**Matching a wanted minimum direct gap among crystals that contain copper**

We look among 8 crystals that contain copper for a minimum direct gap of 1.795 eV, within 0.050 eV. The minimum direct gap is computed for a single candidate at a time, using GFN1-xTB in tblite. The mean atomic mass of every candidate is already known. The table lists it.

| candidate | mean atomic mass (u) |
|---|---|
| CuCl (CsCl type) | 49.5 |
| Cu5AgI6 (Pm) | 98.9 |
| Cu2ICl (R-3m) | 72.4 |
| CuAgBr2 (R3m) | 82.8 |
| Cu2ICl (Pmc2_1) | 72.4 |
| CuBr (zinc blende) | 71.7 |
| Cu4Br3Cl (Pm-3m) | 66.2 |
| Cu2IBr (Pmc2_1) | 83.5 |

The choice follows a trend seen in earlier results for crystals that contain copper. In these crystals, the minimum direct gap mostly rises with the mean atomic mass. A higher mean atomic mass usually means a larger minimum direct gap.

1. The search begins with Cu5AgI6. The calculation gives 2.626 eV.
2. To bring the value down, we need a lower mean atomic mass. CuAgBr2 has 82.8 u and gives 2.131 eV.
3. Fitting a straight line to the last two results gives a mean atomic mass of about 71.9 u. So CuBr is next, at 71.7 u. Its result is 2.183 eV.
4. CuBr breaks the rule of thumb. Its result is further from the target. Other things besides the mean atomic mass matter. The search continues. To bring the value down, we need a lower mean atomic mass. Cu4Br3Cl has 66.2 u and gives 1.774 eV.

That matches the target of 1.795 eV. The search ends here, after four runs.